## A search of crystals of two elements by effective hole mass

This section searches 11 crystals of two elements for one with an effective hole mass of 0.44 mₑ. A deviation of 0.04 mₑ is allowed. Each candidate is calculated separately with PBE in Elk. These calculations start from structures that had already been relaxed with r2SCAN.

Earlier calculations give the band gap for every candidate. We collect them in the following table.

\begin{tabular}{lr}
\hline
candidate & band gap (eV) \\
\hline
SnC (zinc blende) & 0.74 \\
KI (rock salt) & 3.94 \\
ZnO (wurtzite) & 0.81 \\
SiC (wurtzite) & 2.28 \\
SiC (zinc blende) & 1.36 \\
RbI (rock salt) & 3.85 \\
MgO (rock salt) & 4.86 \\
MgSe (rock salt) & 1.79 \\
MgS (rock salt) & 2.79 \\
SiGe (wurtzite) & 0.45 \\
NaI (rock salt) & 3.67 \\
\hline
\end{tabular}

We use a trend to guide the search. For crystals of two elements, earlier results link a larger band gap to a larger effective hole mass in most cases.

The first crystal to be calculated is SiC (wurtzite). It gives 0.72 mₑ.

The value lies above the target. A crystal with a smaller band gap is therefore next. This is ZnO, at 0.81 eV. The result is 0.45 mₑ.

The result lies within the tolerance. This crystal is the answer, found after two runs.